Using PET-OMAD-S in UPET, I calculate the surface energy of one candidate at a time until one of 9 films with (10-10) faces reaches 4.1 J/m², within 0.1 J/m². The following table lists the mean nearest-neighbour distance for every candidate, as known from earlier calculations.

| candidate | crystal structure | film | mean nearest-neighbour distance (Å) |
|---|---|---|---|
| HfNbAlC(10-10) | P-3m1 | 8.3 Å | 2.31 |
| Al2Ga3InSb6(10-10) | P31m | 6.6 Å | 2.64 |
| WC(10-10) | wurtzite | 10.8 Å | 2.01 |
| CoS(10-10) | NiAs type | 8.6 Å | 2.21 |
| Sn3Te2Se(10-10) | P-3m1 | 7.6 Å | 2.88 |
| ZnSe(10-10) | wurtzite | 10.5 Å | 2.39 |
| Ta2NbC3(10-10) | P-3m1 | 8.1 Å | 2.09 |
| Ti2CN(10-10) | R-3m | 4.4 Å | 1.96 |
| CuAu5Sn6(10-10) | P-3m1 | 3.7 Å | 2.71 |

Earlier results on films with (10-10) faces link a larger mean nearest-neighbour distance to a lower surface energy in most cases, and I rely on that when picking candidates. First I calculate WC(10-10), which gives 1.8 J/m². The value falls short of the target, so I move to Ti2CN(10-10), whose mean nearest-neighbour distance of 1.96 Å is smaller. The calculation gives 4.1 J/m². So this is the crystal the search was after, and I stop here.